## Protocol: the biaxial strain in the (001) plane needed for a target band gap of TiPtSi (half-Heusler)

I want to find the biaxial strain in the (001) plane at which TiPtSi (half-Heusler) has a band gap of 1.23 eV, within 0.01 eV. For this, I run G0W0@PBEsol calculations in VASP. Before these calculations, I had relaxed the crystal structures with PBE. The set of settings I can compute is fixed to -2.4, -1.6, -0.8 and 0 %, and no other setting can be checked.

I begin with a run at 0 % and obtain 1.27 eV. The first run, at the extreme end of the available settings, gave a result that was too high, so only the settings on one side of it remain. I continue with -0.8 %, which gives 1.23 eV. This is close enough to 1.23 eV, so no further run is needed.